For CdTe (P3_121), we look for the biaxial strain in the (10-10) plane that brings the strain normal to the plane to 2.17 %, to within 0.50 %, using CHGNet 0.3.0 calculations in the chgnet package. For this, the options are -3, -1.5, +1.5 and +3 %, with nothing outside that list.

Run one is at +3 % and comes out at -5.04 %.

The value so far is too low. Since a crystal that is stretched in a plane usually gets thinner across it, the next run uses -1.5 %, which gives 2.35 %.

This result is within tolerance, and the search is done.